At which biaxial strain in the (0001) plane does the in-plane stress of W2Sn2Te3S5 (P3m1) reach −0.9 GPa? We allow a tolerance of 0.2 GPa and find the answer with r2SCAN+D3(BJ) calculations in VASP 6.6.1. Before we look for an answer, keep in mind that calculations can only be run at a fixed set of settings, namely -1, -0.5, +0.5 and +1 %.

To start, we run the calculation at +1 %. It gives 1.9 GPa.
Let us use what we know from physics. The current value is too high, and more stretching needs more tensile stress. That points us toward −0.5 %, and the calculation gives −0.9 GPa.
That result lies within the tolerance, and we can stop here. The search took two runs.